Among 11 crystals that contain titanium, the search looks for a volume per atom of 13.230 Å³, allowing 0.200 Å³. Each candidate is calculated separately with PBE in VASP.

Known beforehand for all candidates is the mean atomic mass, given here:

```
candidate           mean atomic mass (u)
LaTiFe4Si4 (C2/m)                     52
Ti2SnPb3O9 (P-3m1)                    65
ZrTiCoSi2 (I-4m2)                     51
ZrTi2NbO8 (I-4m2)                     34
CaTiPN (R3m)                          33
Ti4Co5Pt (P4/mmm)                     68
TiTaAlMo (F-43m)                      88
TiGaCoNi (P4mm)                       59
TiGeO4 (I4_1md)                       31
TiTaS2 (Imm2)                         73
TiTa3Si4 (Pm-3m)                      88
```

For crystals that contain titanium, earlier results link a higher mean atomic mass to a larger volume per atom in most cases. Candidates are chosen with this in mind. The first candidate is TiGeO4. Its volume per atom comes out as 10.250 Å³. The result falls short of the target. Next comes TiGaCoNi, whose mean atomic mass is higher at 59 u. Result: 12.882 Å³. A straight line through the two latest results gives a mean atomic mass of about 63 u. Ti2SnPb3O9 comes nearest with 65 u, and its result is 13.101 Å³. The search ends with this crystal.